The pressure that gives MgO (rock salt) a chosen band gap

The target is a band gap of 7.425 eV for MgO (rock salt), within 0.040 eV. The setting to vary is pressure. Each run uses PBE0@PBE in GPAW 26.7.0. The structures came from an earlier relaxation. That relaxation used r2SCAN. The settings at which a calculation may be performed are restricted to 0, 3, 6 and 9 GPa.

At 0 GPa, the first run yields 7.319 eV. The first run used a setting at one end of the range. Its result was too low. Only settings on one side remain. The next run uses 6 GPa. It gives 7.684 eV. A linear estimate puts the target near 1.7 GPa. The nearest setting available is 3 GPa. There the result is 7.503 eV. Between 0 GPa and 3 GPa there is no other setting. The target, 7.425 eV, falls between their results. Neither is close enough. The best result is 7.503 eV, from 3 GPa. Interpolating linearly gives an estimate of about 1.7 GPa.